### Screening crystals of four elements for a given formation energy

The aim is to find, among 13 crystals of four elements, a crystal with a formation energy of −0.9370 eV/atom, to within 0.0900 eV/atom. Each candidate is calculated in turn with PBE in SIESTA. The table below lists the volume per atom of every candidate, taken from earlier calculations.

| candidate | structure | volume per atom (Å³) |
|---|---|---|
| La3Rh3SnSb2 | Amm2 | 23.6 |
| Zr3Hf3C2N2 | R3 | 14.8 |
| Mg2Pb2Te3Se | Fmm2 | 39.7 |
| AlGa4SbAs4 | R3m | 25.3 |
| Na4VSbAs4 | I222 | 27.8 |
| TaNb4C2N3 | Pm | 11.2 |
| TiNbV2O8 | Cmmm | 10.7 |
| NbPb2BiO6 | P4/mmm | 15.7 |
| YAlAsP | R3m | 26.8 |
| Sr2NbRuO6 | P4/mmm | 13.0 |
| Li2Zn4NiPt | R-3m | 13.1 |
| Al4AsP2N | R3m | 19.0 |
| Mg8TeSeS6 | Cm | 25.3 |

Earlier results for crystals of four elements show that those with a larger volume per atom mostly have a higher formation energy. I use this to guide the choice.

The first candidate is Zr3Hf3C2N2, and its formation energy comes out as −1.1530 eV/atom. Too low. I pick NbPb2BiO6, with a larger volume per atom of 15.7 Å³, and get −1.5377 eV/atom. The result of NbPb2BiO6 moved away from the target, against the rule of thumb, so the volume per atom is not all that counts. Since the value falls short, I move to a larger volume per atom and choose La3Rh3SnSb2 (23.6 Å³). The result is −0.9210 eV/atom. This crystal fits the requirement. Search complete.